# Screening crystals that contain magnesium for a target minimum optical phonon frequency

Sought is the one among 16 crystals that contain magnesium whose minimum optical phonon frequency equals 55 cm⁻¹ within 8 cm⁻¹. Each candidate is calculated in turn with PBEsol using VASP. The table below lists the bulk modulus of each candidate, taken from earlier calculations.

| candidate | structure | bulk modulus (GPa) |
|---|---|---|
| NaMg4Sc | F-43m | 34.44 |
| Mg4Se3S | P-43m | 50.46 |
| Mg2HgSeS2 | P3m1 | 54.91 |
| MgGeN2 | I-42d | 157.16 |
| MgScAu2 | Heusler | 107.88 |
| MgAl4HgO8 | F-43m | 186.37 |
| CaMgO4 | P2_1/c | 114.48 |
| Na2MgSnSe3S | Cm | 31.17 |
| MgZnAsI | P3m1 | 28.32 |
| MgSiO3 | R32 | 215.98 |
| Mg2AlAuTe4 | I-42m | 45.07 |
| MgZn2Se2S | I-4m2 | 62.51 |
| MgSnN2 | P3m1 | 122.78 |
| MgHg2Te2S | Imm2 | 44.29 |
| Y3Mg2Al | P-3m1 | 51.87 |
| CaMgC2N4 | C2/m | 87.04 |

Guiding the choice is a trend seen in earlier results for crystals that contain magnesium: a higher bulk modulus mostly goes with a higher minimum optical phonon frequency.

First comes MgGeN2, whose minimum optical phonon frequency comes out as 249 cm⁻¹. With the value above the target, MgZnAsI is tried next for its lower bulk modulus of 28.32 GPa. The result is 42 cm⁻¹. Linear estimate from the last two results: a bulk modulus of about 36.41 GPa. Nearest among those left is NaMg4Sc with 34.44 GPa. Its result is 82 cm⁻¹. This is too high, so a crystal with a lower bulk modulus comes next: Na2MgSnSe3S, whose bulk modulus is 31.17 GPa. It gives 50 cm⁻¹. Since the result falls within the tolerance of the target, this crystal is the answer and the search ends.